Which of 9 films with (100) faces has an ionisation energy of 5.43 eV, within 0.06 eV? We calculate the ionisation energy for one candidate at a time, with PBE+D3 in VASP 6.6.1. Relaxation of the structures was done earlier, with PBE. Earlier calculations give the following band gap for the candidates:

```
candidate       crystal structure    film  band gap (eV)
AlGa2P3(100)                 Imm2  11.7 Å            1.2
Si2PbC3(100)                 Imm2   6.5 Å            0.3
Mg2SnO4(100)                 Pbam   5.2 Å            2.0
Na4AgCl5(100)                Immm   8.0 Å            2.5
SiO2(100)                P4_12_12   5.1 Å            5.6
GaCuS2(100)                Pmn2_1   3.8 Å            1.1
SrI2(100)                    Pnma   6.3 Å            4.0
Al2AsP(100)                 P-4m2  17.9 Å            1.0
AlGaInAs3(100)               Imm2   8.3 Å            1.0
```

The choice is guided by earlier results for films with (100) faces: there, a larger band gap mostly means a higher ionisation energy. Run 1, Mg2SnO4(100): 6.60 eV. This is too high, so next is a crystal with a smaller band gap: Si2PbC3(100), with 0.3 eV. It gives 5.05 eV. This is too low, so next is a crystal with a larger band gap: AlGaInAs3(100), with 1.0 eV. It gives 4.98 eV. The result for AlGaInAs3(100) moved away from the target, against the rule of thumb, so band gap is not all that counts. The search continues. Since the value is too low, we pick AlGa2P3(100), whose band gap is larger at 1.2 eV. The result is 5.46 eV. With the target, 5.43 eV, met, this is the crystal sought. The search ends after four runs.